In this example we ask which of 12 crystals of space group P-6m2 has a minimum optical phonon frequency of 178.0 cm⁻¹, within 4.0 cm⁻¹. The minimum optical phonon frequency is calculated for one candidate at a time, using PBEsol in the unnamed plane-wave code. Before we begin, it is helpful to see the bulk modulus of each candidate. The values in the table come from earlier calculations.

| candidate | bulk modulus (GPa) |
|---|---|
| Ti2Ta2VN5 | 319.40 |
| TaV2N3 | 352.20 |
| Nb4AlSiN2 | 214.10 |
| Sc2AlGaO6 | 200.48 |
| InAu2Sn | 91.20 |
| WMo7N8 | 383.55 |
| W2SiB | 268.70 |
| Cu2TeSe | 97.31 |
| W2SiGe | 223.76 |
| TiNb2N3 | 314.49 |
| Y2Sc2Si3 | 65.66 |
| NiAg3 | 136.29 |

Among crystals of space group P-6m2, a higher bulk modulus has mostly gone together with a higher minimum optical phonon frequency in earlier results. This helps us decide which candidate to try next.

We begin with Y2Sc2Si3. Its minimum optical phonon frequency comes out as 55.1 cm⁻¹.

The result falls short of the target. Following the rule of thumb, we move to a higher bulk modulus and calculate TaV2N3, whose bulk modulus is 352.20 GPa. The result is 178.8 cm⁻¹.

The result for TaV2N3, 178.8 cm⁻¹, is close enough to the target of 178.0 cm⁻¹. In total, two runs were needed.